I search for the pressure that gives MgZn3O4 (Pm) a change in volume per atom of −2.91 %, within 0.20 %. The runs use PBE in Quantum ESPRESSO 7.5. I can run the calculations at 2, 4, 6 and 8 GPa and at no other settings.

At 6 GPa, the first run comes out at −4.25 %. The value lies below the target. To find the direction, I add a run at 2 GPa, which gives −1.53 %.

The linear estimate from the last two runs puts the target at about 4.0 GPa. At 4 GPa, the closest setting I can use, the value is −2.94 %. That result is close enough to −2.91 %, and the search ends after three runs.

The table below lists all the runs I describe above, in the order I ran them.

\begin{tabular}{lr}
\hline
pressure (GPa) & change in volume (\%) \\
\hline
6 & -4.25 \\
2 & -1.53 \\
4 & -2.94 \\
\hline
\end{tabular}